### Pressure as a means of setting the Fermi velocity of InAuPd2 (Heusler)

This study identifies, by calculation, the pressure required for the Fermi velocity of InAuPd2 (Heusler) to equal 9.59 ×10⁵ m/s within 0.02 ×10⁵ m/s. All runs use LDA as implemented in Quantum ESPRESSO. The settings considered here are limited to 0, 2.5, 5 and 10 GPa.

An initial run at 0 GPa yields 9.23 ×10⁵ m/s. Because the first run, performed at the limiting setting, fell short of the target, the search is confined to one side, and 2.5 GPa is evaluated next, yielding 9.32 ×10⁵ m/s. The last two runs, joined by a straight line, indicate a setting of about 10.0 GPa. The nearest available choice is 10 GPa, returning 9.58 ×10⁵ m/s. The target is reproduced within the tolerance, and the search terminates at this point.